**Crystals that contain hafnium: screening for a target mean nearest-neighbour distance**

Among 13 crystals that contain hafnium, we look for a mean nearest-neighbour distance of 2.1416 Å within 0.0400 Å, running PBE calculations in the unnamed plane-wave code for one candidate at a time. For every candidate, the mean atomic mass is known in advance. The table lists it.

| candidate | structure | mean atomic mass (u) |
|---|---|---|
| HfTiSi4 | F222 | 56.4 |
| Hf2In3Au3 | P-4m2 | 161.5 |
| ZrHfGe2O8 | Cm | 45.2 |
| HfSeO5 | Pnma | 48.2 |
| Zr2Hf4C5N | C2 | 80.9 |
| ZrHfCN | R3m | 73.9 |
| Hf3MoN2 | Cc | 109.9 |
| Hf2Mo5N7 | C2/m | 66.8 |
| Hf3NbO8 | P2/m | 63.0 |
| HfNbSi2 | Pmc2_1 | 81.9 |
| HfNbN2 | Pmmn | 74.9 |
| ZrHf3In6Au6 | I-42m | 156.1 |
| HfSn3O8 | P-4m2 | 55.2 |

The choice follows a trend from earlier results for crystals that contain hafnium: where the mean atomic mass is higher, the mean nearest-neighbour distance is mostly larger.

1. We start with ZrHf3In6Au6, which gives 3.0324 Å.
2. To bring the value down, we take Hf2Mo5N7, a crystal with a lower mean atomic mass of 66.8 u. The result is 2.1405 Å.

This is the crystal in question, and the search ends after two runs.